### Search for the pressure that gives Sc (hcp) a target mean nearest-neighbour distance

For Sc (hcp), the pressure is varied until the mean nearest-neighbour distance equals 3.10 Å within 0.01 Å. All runs use PBEsol in Quantum ESPRESSO. No settings other than 0, 2, 4 and 6 GPa are available for runs.

First, 0 GPa is tried, giving 3.17 Å.

The value so far is too high. Since pressure usually brings the atoms closer together, 4 GPa was run next. It gave 3.10 Å. This is close enough to the target. The search was completed in two runs.